The question here is at which share of S replaced by Te the lattice parameter a of InBiS3 (R3m) reaches 6.979 Å, within 0.040 Å. We answer it with SCAN+rVV10 calculations in VASP. Only the settings 0, 33.3, 50, 83.3 and 100 % can be computed, and the search is restricted to these values.

The search begins at 0 %, with a result of 6.736 Å. Since the first run, at the very edge of the range, fell short of the target, the search could only move one way. The run at 50 % followed and returned 7.198 Å.

Following a straight line through the last two runs leads to roughly 26 %. The closest available setting, 33.3 %, yields 6.989 Å. Since this is within the tolerance, we stop here.